At which biaxial strain in the (001) plane does NiPd3Ge4 (Pm) reach a mean nearest-neighbour distance of 2.474 Å, within 0.001 Å? We settle this with PBE calculations done in CP2K. The calculations can be done at -1.2, 0, +1.2 and +2.4 % and at no other settings.

The first run, at 0 %, gives 2.481 Å. Our current value was too high. Physics helps here: stretching a crystal usually moves its atoms apart. That fixes the side of the next setting, -1.2 %, and the run there gave 2.474 Å. The value is within the tolerance, and we stopped the search at this point, after two runs in total.